Biaxial strain in the (0001) plane as a handle on the strain normal to the plane of GaAlAs2 (P3m1)

At which biaxial strain in the (0001) plane does the strain normal to the plane of GaAlAs2 (P3m1) come to 1.1 %, within 0.1 %? Calculations with GFN1-xTB in tblite answer this. The settings that can be run are -2, -1, +1 and +2 %, and nothing in between.

We start at +2 % and obtain −1.0 %. So far the result is too low, and it is known that a crystal that is stretched in a plane usually gets thinner across it. The search therefore continues with +1 % and obtains −0.5 %. Taking a straight line through the last two points, the target falls at about −2.2 %. Running at the nearest setting, −2 %, gives 1.1 %. The target of 1.1 % is now met within the tolerance, and the search is complete.